### Finding the strain along [010] under uniaxial stress that gives Sc3AlO6 (Cm) a chosen volume per atom

This section looks for the strain along [010] under uniaxial stress at which Sc3AlO6 (Cm) has a volume per atom of 11.452 Å³. A deviation of 0.010 Å³ is allowed. The calculations use PBE in VASP. We were limited to runs at -1.6, -0.8, 0, +0.8 and +1.6 %.

A first run is made at 0 %. It gives 11.560 Å³. So far the result is too high. Since stretching a crystal usually gives it more volume, the next setting should be -1.6 %. The run with -1.6 % gives 11.452 Å³. This is within the tolerance. The search is complete.